The question is this. At which pressure does the volume per atom of Ti2MnOs (Heusler) reach 13.69 Å³, within 0.02 Å³? Calculations with SCAN in VASP will answer it. Runs are possible at 0, 1.5, 3, 4.5 and 6 GPa, and at no other setting.

We begin at 0 GPa. The result is 13.77 Å³.

So far the result is too high. It is known that pressure lowers the volume per atom. The search therefore moves to 1.5 GPa. The value there is 13.68 Å³.

The target of 13.69 Å³ is thus met. The search required two runs.